The aim of this series is to determine at which strain along [100] under uniaxial stress the band gap of GeSnO4 (Cmmm) reaches 1.05 eV, within 0.01 eV. Calculations with SCAN in GPAW are used to answer this. The geometries were not relaxed in the present calculations. They had been relaxed earlier with PBE. The runs are restricted to -0.8, 0, +0.8 and +1.6 %, and no other settings are available.

The initial run was made at 0 % and produced 1.15 eV. The result lies above the target. Since one run alone does not indicate the direction of change, a further calculation was performed at +0.8 %. It gave 1.10 eV. A linear estimate from the last two results places the target at about +1.60 %. The run was made at +1.6 %, the closest setting available, and yielded 1.05 eV. The search is therefore complete, having required three runs in total.